## A search over pressure for a chosen lattice parameter c of W4SeS7 (P3m1)

This search concerned the pressure needed for W4SeS7 (P3m1) to reach a lattice parameter c of 24.41 Å, within 0.03 Å. The lattice parameter c was calculated with SevenNet-0+D3(BJ), using SevenNet. The calculations were restricted to the settings 0, 0.5, 1 and 2 GPa, and no other values were accessible.

The first run, at 0.5 GPa, gave 24.25 Å.

The value so far was too low. Since pressure usually shortens the lattice parameters, the next run used 0 GPa, which gave 24.42 Å.

This was within the tolerance, and the search ended there.

Interpolating between the runs, exactly 24.41 Å would have been reached at about 0.029 GPa.